**Finding a crystal with a chosen effective hole mass among crystals that contain zirconium**

Which of 12 crystals that contain zirconium had an effective hole mass of 1.768 mₑ, within 0.050 mₑ? To find out, we calculated the effective hole mass of one candidate at a time, using r2SCAN in the unnamed plane-wave code.

Before starting, we collected the minimum direct gap of every candidate from earlier calculations, as shown in the following table.

```
candidate  structure  minimum direct gap (eV)
ZrS2          Pca2_1                    1.458
KScZr2O6        Amm2                    4.228
CsLaZr2O6       Amm2                    3.813
ZrSi5C6         P3m1                    1.248
Zr2TiO6        P-3m1                    2.437
SrZrAl2O6     P4/mmm                    2.741
CaZrAl2O6     P4/mmm                    2.854
ZrTiPb2O6       Amm2                    2.664
Zr2ZnPbS6       Pmm2                    2.092
Zr2Sn3O10       Cmmm                    3.105
PbZrO3          P4mm                    3.077
ZrSi4GeN8         Pm                    3.117
```

Among crystals that contain zirconium, a larger minimum direct gap had mostly gone together with a larger effective hole mass in earlier results. This pattern helped us decide which candidate to try.

We began with PbZrO3 and obtained an effective hole mass of 0.604 mₑ.

Too low. We moved to a crystal with a larger minimum direct gap and chose KScZr2O6, at 4.228 eV. Its result was 1.804 mₑ.

This was the crystal we had been looking for, so the search stopped here.